Search among crystals that contain tin for a given effective hole mass

The task is to find, among 8 crystals that contain tin, one whose effective hole mass is 1.911 mₑ within 0.060 mₑ. Calculations use TASK in GPAW, one crystal at a time. All crystal structures had first been relaxed with PBE. Candidates and their minimum direct gap, known from earlier calculations:

| candidate | minimum direct gap (eV) |
|---|---|
| CaHgSnSe3 (P-6) | 1.70 |
| SnSiO4 (Cmmm) | 3.54 |
| GeSnO4 (Cmmm) | 2.04 |
| ZrSnO4 (Cmmm) | 3.42 |
| ZnSnO3 (R3c) | 2.43 |
| SnC (P3m1) | 1.18 |
| SiSnC2 (P3m1) | 2.55 |
| HfSnO4 (Cmmm) | 3.66 |

Earlier results for crystals that contain tin show that those with a larger minimum direct gap mostly have a larger effective hole mass. This guides the choice here.

1. The search starts with SnC, which gives 0.213 mₑ.
2. Below the target. A larger minimum direct gap is tried with ZrSnO4 (3.42 eV), which gives 1.942 mₑ.

Target met: ZrSnO4 gives 1.942 mₑ, after two runs.